Which of 11 films with (110) faces has an electron affinity of 4.099 eV, within 0.100 eV? We calculated the electron affinity with r2SCAN in GPAW 26.7.0, one candidate at a time. All structures were first relaxed with PBE.

We list below the band gap of each candidate. The values come from earlier calculations.

```
candidate       crystal structure                     film  band gap (eV)
LiSi2N3(110)                    –   9 Å, Li at the surface           4.17
SiC(110)              zinc blende         12.4 Å, H-capped           2.22
AgGaS2(110)                 I-42d                   10.2 Å           1.94
Ga5Sb2As3(110)                  –  10 Å, Sb at the surface           0.64
GaAs(110)             zinc blende                   10.2 Å           1.13
CdTe(110)             zinc blende                   11.7 Å           1.67
GaCuTe2(110)                I-42d                    8.6 Å           1.08
CsI(110)                CsCl type                    9.9 Å           3.98
SiGe(110)             zinc blende         21.8 Å, H-capped           1.02
In2SbP(110)                     –   8 Å, Sb at the surface           0.86
NaCl(110)               rock salt                    4.0 Å           5.31
```

The choice of candidates followed a trend from earlier results for films with (110) faces. In these, the electron affinity mostly falls as the band gap rises. The first candidate is GaCuTe2(110). Its electron affinity is 3.867 eV. To raise the result, we chose In2SbP(110), whose band gap is smaller (0.86 eV). This gives 3.638 eV. For In2SbP(110), the value went the wrong way. The band gap alone does not decide the result. To raise the result, we chose Ga5Sb2As3(110), whose band gap is smaller (0.64 eV). This gives 4.075 eV. This is the crystal that was sought.